Searching crystals of space group C2/m for a chosen band gap

Here we look for a crystal with a band gap of 0.58 eV, within 0.10 eV, among 13 crystals of space group C2/m. One candidate at a time is calculated with PBEsol using the unnamed code. Earlier calculations give the shortest interatomic distance of each candidate, listed in the table below.

| candidate | shortest distance (Å) |
|---|---|
| NaAuO2 | 2.009 |
| TaAlO4 | 1.809 |
| Nb2O5 | 1.783 |
| TiO2 | 1.764 |
| In2Ge2O7 | 1.735 |
| AgRhS2O8 | 1.451 |
| TaAs2 | 2.437 |
| Ba2LaNbO6 | 2.000 |
| AlCu | 2.376 |
| In2Si2O7 | 1.618 |
| Ba2TaBiO6 | 1.994 |
| Bi | 3.224 |
| SiAs | 2.332 |

Among crystals of space group C2/m, those with a larger shortest interatomic distance have mostly shown a smaller band gap in earlier results. That rule guides the choice here.

First on the list is Bi, which gives a band gap of 0.00 eV.

That falls short, so the next candidate is TaAs2, with a smaller shortest interatomic distance of 2.437 Å. Its result is 0.00 eV.

This is too low, so a crystal with a smaller shortest interatomic distance is taken next: SiAs, with 2.332 Å. It gives 0.82 eV.

The value lies above the target. A crystal with a larger shortest interatomic distance is therefore next: AlCu, whose shortest interatomic distance is 2.376 Å. It gives 0.00 eV.

After four runs, it is time to take stock. The rule behind the search, together with the results we have, places the wanted shortest interatomic distance between 2.332 Å and 2.376 Å. No candidate that is still untried lies in that range. Of everything computed, SiAs came nearest, at 0.82 eV.